For Sb2O5 (P2_1/c) we search for the pressure that gives a minimum direct gap of 0.72 eV within 0.01 eV. Each run is a PBEsol calculation in the unnamed plane-wave code. Only 0, 2.5, 5 and 10 GPa are available as settings for a run.

Starting point: 0 GPa, which gives 0.44 eV. Because the first run already used an extreme setting and its value was too low, the search can only move in one direction. We tried 5 GPa next, which gives 0.58 eV. A straight line through the last two runs reaches the target at about 10.0 GPa. The nearest setting we can use is 10 GPa, and it gives 0.72 eV. That is within the tolerance, so the search ends here.